I tried to determine the biaxial strain in the (010) plane at which Ta2GeTe (Imm2) reaches a Fermi velocity of 3.88 ×10⁵ m/s, allowing a deviation of 0.02 ×10⁵ m/s. All runs were done with TPSS in VASP. Before these calculations, I had relaxed the crystal structures with PBEsol. Only -3, -1.5, 0, +1.5 and +3 % could be used as settings in my runs.

I began with a run at 0 %, which gave 3.81 ×10⁵ m/s.
The first result was too low. To see which direction would bring it up, I also calculated at +1.5 % and got 3.88 ×10⁵ m/s.
The run at +1.5 % gave 3.88 ×10⁵ m/s, which is close enough to 3.88 ×10⁵ m/s. In total I needed two runs.